### Target volume per atom of In2AsN (P3m1): scan over biaxial strain in the (10-10) plane

This search looked for the biaxial strain in the (10-10) plane at which In2AsN (P3m1) had a volume per atom of 21.26 Å³, within 0.02 Å³. All runs used PET-OMAD-S in UPET. Runs were limited to -1.5, -1, -0.5 and 0 %, and the answer was sought among these settings only.

The search began with a run at 0 % and a result of 21.36 Å³.

Because stretching a crystal usually gives it more volume, a value that was too high pointed towards -1 %. The run at -1 % gave 21.15 Å³.

A linear estimate from the last two runs put the target at about -0.48 %, so we ran at -0.5 %, the closest setting available. It gave 21.25 Å³.

This met the requirement, and no further runs were made.